# Among point defects in crystals that contain gallium, one crystal with the wanted gap between filled and empty levels

This search covers 9 point defects in crystals that contain gallium. The target is a gap between filled and empty levels of 3.191 eV, within 0.090 eV, calculated with HISS in the unnamed plane-wave code for one candidate at a time. Earlier calculations give the distance to the site's neighbours of each candidate, listed below.

| candidate | crystal structure | defect | mean distance to neighbours (Å) |
|---|---|---|---|
| NbGaO4 | P2/c | Mo-doped, cell of 48 atoms | 1.961 |
| GaCuSe2 | I-42d | Cr-doped, cell of 32 atoms | 2.557 |
| GaIn3Sb4 | I-42m | B-doped, cell of 32 atoms | 2.347 |
| GaAgO2 | Pna2_1 | P-doped, cell of 32 atoms | 2.278 |
| GaP | zinc blende | 25% Na | 2.756 |
| Ga3B4P7 | I-4m2 | 12.5% Al | 2.290 |
| Ga2O3 | C2/m | 12.5% Ni | 1.957 |
| InGaZnO4 | R3m | Co-doped, cell of 28 atoms | 1.973 |
| Ga7SbAs3P3 | Imm2 | Fe-doped, cell of 28 atoms | 2.423 |

Earlier results for point defects in crystals that contain gallium show that those with a larger distance to the site's neighbours mostly have a smaller gap between filled and empty levels. This guides the choice of candidates.

For the first candidate, Ga3B4P7 with 12.5% Al, the gap between filled and empty levels is found to be 1.428 eV. As the value is below the target, Ga2O3 with 12.5% Ni is tried next, having a smaller distance to the site's neighbours (1.957 Å). It yields 3.151 eV. This lies within the tolerance of the target, and the crystal is the one looked for. The search ends after two runs.